Calculations with PET-OMat-S in UPET 0.3.1, one candidate at a time, are used to find which of 16 cadmium-doped crystals has a change in volume per atom of 4.509 %, allowing 0.100 %.

The table below gathers the distance to the site's neighbours of each candidate, taken from earlier calculations.

| candidate | crystal structure | defect | mean distance to neighbours (Å) |
|---|---|---|---|
| CaLiSn | P-6m2 | Cd-doped, cell of 36 atoms | 2.91 |
| Cu2ZnSnSe4 | I-4 | Cd-doped, cell of 32 atoms | 2.66 |
| NaInF4 | R-3m | Cd-doped, cell of 24 atoms | 2.32 |
| Ti3In | P6_3/mmc | Cd-doped, cell of 24 atoms | 2.96 |
| AlIn3As4 | P-43m | Cd-doped, cell of 32 atoms | 2.66 |
| AlNi7 | Fm-3m | Cd-doped, cell of 32 atoms | 2.58 |
| NbAlO4 | C2/m | Cd-doped, cell of 36 atoms | 2.23 |
| AgInTe2 | I-42d | Cd-doped, cell of 32 atoms | 2.86 |
| TiTaNbAl9 | Fmm2 | Cd-doped, cell of 36 atoms | 2.88 |
| Zn2SeS | R3m | Cd-doped, cell of 28 atoms | 2.59 |
| Co | fcc | Cd-doped, cell of 27 atoms | 2.60 |
| MgIn2 | I4/mmm | Cd-doped, cell of 27 atoms | 3.25 |
| InAg6Sn | P4/mmm | Cd-doped, cell of 32 atoms | 2.99 |
| AlGa2As3 | P3m1 | Cd-doped, cell of 36 atoms | 2.62 |
| Al10WMo | P312 | Cd-doped, cell of 48 atoms | 2.84 |
| Mg3Sc2Ru | P4/mmm | Cd-doped, cell of 54 atoms | 3.15 |

In earlier calculations on cadmium-doped crystals, a larger distance to the site's neighbours has mostly been accompanied by a smaller change in volume per atom, which gives the search a sensible direction.

The calculation begins with Cd-doped AlIn3As4 and returns −0.129 %. Since the value is below the target, the search moves to a crystal with a smaller distance to the site's neighbours, namely Cd-doped NbAlO4 (2.23 Å), which gives 4.518 %. Cd-doped NbAlO4 meets the target with 4.518 %, after two runs.